To identify, among 12 crystals that contain nitrogen, a crystal with an effective electron mass of 0.43 mₑ to within 0.01 mₑ, PBE calculations in VASP are carried out for one candidate after another. Before these calculations, the structures were relaxed using PBEsol.

The minimum direct gap of every candidate is already known from previous calculations. The values are as follows.

```
candidate,structure,minimum direct gap (eV)
Al3InN4,P3m1,1.4
YSc3Al2N6,C2/m,0.5
Sn3N4,P31c,0.4
YSc2Al2N5,R-3m,1.4
YSc2In2N5,Imm2,1.3
Mg2SiGeN4,Pc,3.7
AlBN2,R3m,3.9
ScGaInN3,Cm,1.4
ScInN2,P4/mmm,1.0
Sc2GaN3,P-3m1,2.0
Ge3Sn3N8,R3,0.7
Ga6PN5,P31m,1.4
```

Earlier results for crystals that contain nitrogen show that those with a larger minimum direct gap mostly have a larger effective electron mass, and this guides the choice of candidate. Starting with YSc2Al2N5, one obtains an effective electron mass of 0.31 mₑ. To raise the result, a candidate with a larger minimum direct gap is needed, and Sc2GaN3 (2.0 eV) is calculated next, giving 0.39 mₑ. This is too low, so a crystal with a larger minimum direct gap is taken next: Mg2SiGeN4, whose minimum direct gap is 3.7 eV. It gives 0.30 mₑ. The calculation for Mg2SiGeN4 runs counter to the rule of thumb and takes the result further from the target. Clearly, the minimum direct gap is not the whole story, and the search continues. Being too low, the result points towards a larger minimum direct gap. The choice falls on AlBN2 (3.9 eV), which gives 0.43 mₑ. As the value lies within the tolerance of the target, this crystal is the one sought, found after four runs.